# Search over biaxial strain in the (001) plane for a wanted density of FeCo3 (P4/mmm)

The density of FeCo3 (P4/mmm) is to reach 9.035 g/cm³ within 0.010 g/cm³. The biaxial strain in the (001) plane needed is found by calculations with PBEsol in the unnamed plane-wave code. Calculations can be run at -1, 0, +1 and +2 % and at no other settings.

The first run, at 0 %, gives 9.094 g/cm³.
As stretching a crystal usually lowers its density, a value that is too high points to +2 %. That run gives 8.973 g/cm³.
A straight line through the last two runs reaches the target at about +1.0 %. The nearest available setting, +1 %, gives 9.029 g/cm³.
The search is complete after three runs, as this result lies within tolerance.

Each run above, listed in sequence:

| strain (%) | density (g/cm³) |
|---|---|
| 0 | 9.094 |
| 2 | 8.973 |
| 1 | 9.029 |